I searched for the biaxial strain in the (001) plane at which the calculated in-plane stress of Si3Ge2C3 (Cmm2) equals -4.53 GPa within 0.40 GPa. All runs used PBE in VASP. Only a fixed set of settings could be run, namely -1.5, -0.75, +0.75 and +1.5 %.

The starting point was +0.75 %, where the value came out as 2.02 GPa. The last result was too high, and because more stretching needs more tensile stress, the following run used -0.75 %. It returned -2.15 GPa. According to a linear estimate, the target lies at about -1.61 %. The run at -1.5 %, as close to this as the settings allow, gave -4.41 GPa. With this value inside the tolerance, I ended the search, having made three runs.

The complete sequence of runs is given below.

| strain (%) | in-plane stress (GPa) |
|---|---|
| 0.75 | 2.02 |
| -0.75 | -2.15 |
| -1.5 | -4.41 |